### Cd3Cu3P4 (P-42m): finding the right pressure for a target mean nearest-neighbour distance

Here's the question. At what pressure does the mean nearest-neighbour distance of Cd3Cu3P4 (P-42m) reach 2.3693 Å, within 0.0030 Å? We answer it with PET-OMAD-S calculations in UPET. We can't pick any setting we like. We can run at 0, 2, 4, 6 and 8 GPa, and only there.

The first run is at 6 GPa, and it gives 2.3750 Å. The last value was too high. We know pressure usually brings the atoms closer together. That tells us the side to search. 8 GPa is next, and it gives 2.3613 Å. We cannot meet the target of 2.3693 Å with any setting. The two neighbours 6 GPa and 8 GPa bracket it. Each one misses. The closer one is 6 GPa, at 2.3750 Å. Straight-line interpolation gives about 6.8 GPa.